**Pressure required for a target mean nearest-neighbour distance in NbN (WC type)**

This section finds, by rSCAN calculations in VASP, the pressure at which the mean nearest-neighbour distance of NbN (WC type) comes within 0.0010 Å of 2.2190 Å. Calculations are available only at 0, 3, 6, 9 and 12 GPa.

An initial calculation at 0 GPa gives 2.2431 Å. The result is too high. The next setting, 3 GPa, was taken on the side indicated by the fact that pressure usually brings the atoms closer together. It gave 2.2366 Å.

A straight line through the last two runs reaches the target at about 11.1 GPa. The nearest available setting is 12 GPa, which gives 2.2185 Å. This meets the target within the tolerance. No further runs were made.